The aim is to find, among 12 crystals of space group I-4m2, one whose effective hole mass comes to 1.928 mₑ, within 0.200 mₑ. I ran PBEsol in GPAW for one candidate at a time. The table below lists the band gap of each candidate, taken from earlier calculations.

\begin{tabular}{lr}
\hline
candidate & band gap (eV) \\
\hline
Hf2TiSiO8 & 3.780 \\
Al2InAsP2 & 1.413 \\
YTaSi2O8 & 3.436 \\
ZrHfTi2O8 & 3.514 \\
HfTi2GeO8 & 1.670 \\
HfSiO4 & 3.986 \\
Zn8Te4SeS3 & 0.878 \\
RbMg2AsSe & 0.548 \\
Cd3Te2S & 0.522 \\
Sc2AlN3 & 2.029 \\
Al2InSbP2 & 0.906 \\
LuScP2O8 & 4.466 \\
\hline
\end{tabular}

Earlier results show that, among crystals of space group I-4m2, a larger band gap mostly goes with a larger effective hole mass. This guided which candidate I tried next. The first candidate was LuScP2O8. Its effective hole mass came out as 2.749 mₑ. The value lies above the target, so I went on to Hf2TiSiO8, whose band gap is smaller (3.780 eV). It gave 5.599 mₑ. Against the rule of thumb, Hf2TiSiO8 took the value further from the target. The band gap evidently does not decide everything, but I continued the search. To bring the value down, I turned to a crystal with a smaller band gap. That was Al2InSbP2, at 0.906 eV, which gave 0.209 mₑ. Following a straight line through the last two results leads to a band gap of about 1.823 eV. I ran HfTi2GeO8, the nearest remaining candidate at 1.670 eV, and obtained 1.943 mₑ. This crystal is the one I was looking for, so the search ends here.